Adjusting the biaxial strain in the (001) plane to set the density of Hf3Ti2Nb2C7 (Imm2)

The target is a density of 9.111 g/cm³ for Hf3Ti2Nb2C7 (Imm2), with a tolerance of 0.010 g/cm³. We vary the biaxial strain in the (001) plane and calculate each setting with MACE-MPA-0 in MACE. We can run the calculation at -0.75, 0, +0.75 and +1.5 %, and at no other setting.

Our starting point is -0.75 %, which gives 9.311 g/cm³.

The result so far is too high, and stretching a crystal usually lowers its density. On that basis the search continues with +0.75 %, which returns 9.113 g/cm³.

This meets the target of 9.111 g/cm³ within the tolerance, so no further runs are needed.